Find which of 10 films with (010) faces has an electron affinity within 0.08 eV of 4.26 eV. Each candidate is calculated in turn, using PBE+D3 in CP2K 2026.2. For reference, earlier calculations provide the band gap of every candidate:

```
candidate      crystal structure             film  band gap (eV)
GeSnO4(010)                 Cmmm           10.0 Å           0.65
Ge2Sn(010)                  Imm2  6.4 Å, H-capped           0.75
SiGeO4(010)                   Pc           10.2 Å           3.31
Hg3SeS2(010)                  Cm           19.0 Å           0.17
ZnHg2Te3(010)               Imm2            6.9 Å           1.18
GaIn2Sb3(010)               Imm2           13.5 Å           0.26
In3Sb2As(010)               Imm2            6.9 Å           0.41
CaMgF4(010)                 Cmmm            3.6 Å           3.68
SrCO3(010)                  Pnma           10.3 Å           3.61
Li2AgBr3(010)               C2/m           12.0 Å           2.43
```

We are guided by earlier results for films with (010) faces: where the band gap is larger, the electron affinity is mostly smaller.

First, SrCO3(010): 2.38 eV.

Too low. We therefore take ZnHg2Te3(010), whose band gap is smaller (1.18 eV), and obtain 3.79 eV.

A straight line through the last two results puts the target at a band gap of about 0.37 eV. Of those left, In3Sb2As(010) is nearest (0.41 eV) and gives 4.26 eV.

This crystal therefore meets the requirement, which ends the search.